Picking a crystal from crystals of four elements by its mean nearest-neighbour distance

Which of 8 crystals of four elements had a mean nearest-neighbour distance of 2.3575 Å, within 0.0300 Å? To find out, we calculated the mean nearest-neighbour distance of one candidate at a time, using PET-OMat-S in UPET. The table below lists the mean atomic mass of each candidate, which was already known before the search.

| candidate | structure | mean atomic mass (u) |
|---|---|---|
| Cd3Ag2Au3Pd4 | P-3m1 | 130.80 |
| TaWSi2Ge2 | C2 | 94.37 |
| Sr2ZrSnO6 | I4/m | 48.12 |
| TaAlAgRu | I-4m2 | 104.22 |
| K2FeCuH6 | P4/mmm | 20.36 |
| KNaLi2Se2 | P4mm | 38.98 |
| AlIn3As2P2 | Fmm2 | 72.90 |
| Sc2Al2InN5 | C2/m | 32.87 |

Our choice was guided by earlier results for crystals of four elements. In those, a higher mean atomic mass had mostly come with a larger mean nearest-neighbour distance. The first candidate was TaAlAgRu, and its mean nearest-neighbour distance came out as 2.7077 Å. Since the value was too high, the next candidate needed a lower mean atomic mass. We took AlIn3As2P2 (72.90 u), which gave 2.4955 Å. Using a linear estimate from the last two results, we expected the target at a mean atomic mass of about 52.53 u. Among the remaining candidates, Sr2ZrSnO6 was nearest, at 48.12 u. It gave 2.1948 Å. After three runs, the search ended without finding the crystal. The results, together with the rule we followed, put its mean atomic mass between 48.12 u and 72.90 u. None of the remaining candidates lay in that window. The nearest value we obtained was 2.4955 Å, for AlIn3As2P2.